We screen 12 crystals of space group Imm2 that contain selenium for an effective electron mass of 0.26 mₑ, allowing 0.01 mₑ, with sequential LDA calculations in SIESTA. Earlier calculations give the following values of band gap for the candidates.

```
candidate	band gap (eV)
Cd3Te2Se	0.54
Zn7SeS6	2.04
Zn3Te2Se	1.10
Mg3Se2S	2.67
Cd5TeSe2S2	0.33
Zn5TeSe2S2	0.94
Mg5TeSe2S2	1.84
Cd2PbTe2Se	0.97
Zn5Te4Se	1.11
Ca3MgSe4	2.10
Mg3TeSeS	1.97
Zn5TeSe3S	1.12
```

In earlier results for crystals of space group Imm2 that contain selenium, crystals with a larger band gap mostly show a larger effective electron mass. The search relies on this trend. The search begins with Mg3TeSeS, which yields 0.20 mₑ. The result lies below the target, which points to Ca3MgSe4 with its larger band gap of 2.10 eV. It yields 0.26 mₑ. This crystal fulfils the criterion, which concludes the search.